The task is to pick out, from 13 point defects in crystals that contain nitrogen, one with a maximum gap near the Fermi level of 5.75 eV within 0.10 eV. The candidates are calculated singly with PBE in VASP. We already have the distance to the site's neighbours for all candidates from earlier work, as follows.

```
candidate  crystal structure                                                             defect  mean distance to neighbours (Å)
ScAlGa2N4               P3m1                                         Hf-doped, cell of 32 atoms                           2.0495
Si5GeN8                 R-3m                                         Sb-doped, cell of 28 atoms                           2.0764
Sr2NCl                  R-3m                                          C-doped, cell of 28 atoms                           2.7141
Zr3N2O3               Cmc2_1                                                              25% C                           2.2233
ScAl3N4                   Cm                                         Mg-doped, cell of 32 atoms                           2.0546
Sc2InN3                P-3m1                                         Ti-doped, cell of 36 atoms                           2.1726
ScAlN2                P4/mmm  Ga-doped, +2% biaxial strain in the (001) plane, cell of 32 atoms                           2.1474
TiSiN2O                   Cm                                                            16.7% F                           1.9392
GaAlN2                   R3m                                          P-doped, cell of 28 atoms                           2.2228
Sc3AlN4                 R-3m                                                           8.33% Cd                           2.3547
Sc2AlN3                 P2/m                                         Hf-doped, cell of 24 atoms                           2.1881
AlIn3N4                  R3m                                         Sc-doped, cell of 32 atoms                           2.0937
H4NF                  P6_3mc                                                            12.5% O                           1.1790
```

Earlier results for point defects in crystals that contain nitrogen show that those with a larger distance to the site's neighbours mostly have a smaller maximum gap near the Fermi level. We use this to guide the choice.

Our first calculation, for Hf-doped Sc2AlN3, gives 0.35 eV. That is too low, so we moved to a crystal with a smaller distance to the site's neighbours: H4NF with 12.5% O, at 1.1790 Å. It gives 5.75 eV. This crystal meets the target of 5.75 eV, which completes the search.